We want a crystal with an elastic constant C44 of 80.85 GPa, to within 9.00 GPa, from a list of 10 crystals with the fcc structure. The calculations, with LDA in the unnamed plane-wave code, go one candidate at a time.

Earlier calculations already provide the mean nearest-neighbour distance of each candidate, as listed below.

| candidate | mean nearest-neighbour distance (Å) |
|---|---|
| Ru | 2.6490 |
| Ni | 2.4202 |
| Fe | 2.3856 |
| Cu | 2.4882 |
| In | 3.2664 |
| Pt | 2.7532 |
| Ir | 2.6946 |
| Rh | 2.6545 |
| Ag | 2.8292 |
| Pd | 2.7155 |

The choice of candidates is guided by what earlier results show for crystals with the fcc structure: a larger mean nearest-neighbour distance usually comes with a lower elastic constant C44.

First in line is Ru, with a result of 286.64 GPa.

The result is above the target. Turning to a crystal with a larger mean nearest-neighbour distance, we pick In (3.2664 Å) and get 10.11 GPa.

The result is below the target. Turning to a crystal with a smaller mean nearest-neighbour distance, we pick Ag (2.8292 Å) and get 58.83 GPa.

Joining the last two results with a straight line points to a mean nearest-neighbour distance near 2.6316 Å. The closest remaining candidate is Rh, at 2.6545 Å, which yields 223.58 GPa.

A straight line through the last two results puts the target at a mean nearest-neighbour distance of about 2.8059 Å. Of the candidates left, Pt comes nearest (2.7532 Å), and it gives 78.50 GPa.

This is close enough to the target of 80.85 GPa, so this crystal is the one the search was looking for, found after five runs.